Here we search for the strain along [001] under uniaxial stress that gives Ru2Si3 (P-4c2) a minimum direct gap of 0.36 eV, within 0.01 eV, using PBEsol in GPAW 26.7.0. Only the settings -4.5, -3, -1.5 and 0 % are available for runs.

Start with −3 %: the result is 0.23 eV. This is below the target, but one point does not give a direction. A second run at 0 % gives 0.36 eV. That is close enough to the target of 0.36 eV, and we are done after two runs.